**Targeting a given density of states near the Fermi level within crystals of space group Pmmm that contain silicon**

The candidates are 8 crystals of space group Pmmm that contain silicon, and the target is a density of states near the Fermi level of 0.514 states/eV per atom, within 0.002 states/eV per atom. Calculations with PBEsol in FLEUR treat them one at a time.

Known values of mean atomic mass for the candidates are as follows.

| candidate | mean atomic mass (u) |
|---|---|
| Zr2TaNbSi4 | 71.08 |
| Hf2TiVSi4 | 71.02 |
| ZrTiSiGe | 59.95 |
| ZrHfNb2Si4 | 70.98 |
| Ti3TaSi4 | 54.61 |
| Hf2TiNbSi4 | 76.26 |
| Hf2TiTaSi4 | 87.27 |
| Ag3Pt3Si2 | 120.63 |

The choice is guided by earlier results for crystals of space group Pmmm that contain silicon: in these, a higher mean atomic mass mostly comes with a lower density of states near the Fermi level.

The search opens with ZrTiSiGe, at 0.540 states/eV per atom.

This is too high, so a crystal with a higher mean atomic mass is next: Zr2TaNbSi4, with 71.08 u. It gives 0.531 states/eV per atom.

From a linear estimate, the target should correspond to a mean atomic mass of about 92.10 u. Next is Hf2TiTaSi4, whose mean atomic mass of 87.27 u is nearest to that, giving 0.528 states/eV per atom.

Since the result exceeds the target, the next choice is Ag3Pt3Si2, whose mean atomic mass of 120.63 u is higher. It yields 0.515 states/eV per atom.

This crystal meets the target of 0.514 states/eV per atom, so the search ends after four runs.